The question is at which biaxial strain in the (0001) plane the mean nearest-neighbour distance of HfCu2P2 (P-3m1) reaches 2.377 Å, within 0.001 Å. I answered it with optB88-vdW calculations in VASP. The runs are limited to -1.5, -1, -0.5 and 0 %.

The first run, at 0 %, gives 2.390 Å.

The current value is too high. The relevant fact here is that stretching a crystal usually moves its atoms apart. Following it, the next setting is -1 %. That run gives 2.377 Å.

That is within the tolerance, so the search stops here.